We have 8 crystals with the zinc-blende structure and want one whose minimum direct gap is 3.6 eV, give or take 0.2 eV. The minimum direct gap is calculated with r2SCAN+rVV10 in VASP, one candidate at a time. Before these calculations, we relaxed all structures with r2SCAN. The table gives the known mean atomic mass of each candidate.

<table>
<tr><th>candidate</th><th>mean atomic mass (u)</th></tr>
<tr><td>BN</td><td>12</td></tr>
<tr><td>ZnS</td><td>49</td></tr>
<tr><td>CdSe</td><td>96</td></tr>
<tr><td>GaSb</td><td>96</td></tr>
<tr><td>ZnSe</td><td>72</td></tr>
<tr><td>SiC</td><td>20</td></tr>
<tr><td>BP</td><td>21</td></tr>
<tr><td>AlN</td><td>20</td></tr>
</table>

Previous calculations on crystals with the zinc-blende structure show a pattern: where the mean atomic mass is higher, the minimum direct gap is mostly smaller. This steers our choice. We began with GaSb, whose minimum direct gap comes out at 0.4 eV. To bring the value up to the target, we chose a crystal with a lower mean atomic mass, namely ZnS at 49 u. The result is 2.7 eV. Drawing a straight line through the two latest results, the target should sit at a mean atomic mass of roughly 31 u. Among those left, BP is nearest at 21 u. Its result is 3.6 eV. With that, we have found the crystal we wanted, and no further candidates need checking.